The question is at which pressure the band gap of NaYF4 (R-3m) reaches 6.89 eV, within 0.01 eV. This can be answered with calculations using LDA in VASP. Runs can be set up at 0, 2.5, 5 and 7.5 GPa, but not at any setting other than these.

A first run at 0 GPa comes out at 6.77 eV. At an end of the range, the first value was too low. There is nothing further out to try, so the search steps inward to 5 GPa, where the value is 6.98 eV.

A straight line through the last two runs reaches the target at about 2.9 GPa. The nearest available setting is 2.5 GPa, which gives 6.89 eV. That falls within the tolerance around the target, which ends the search.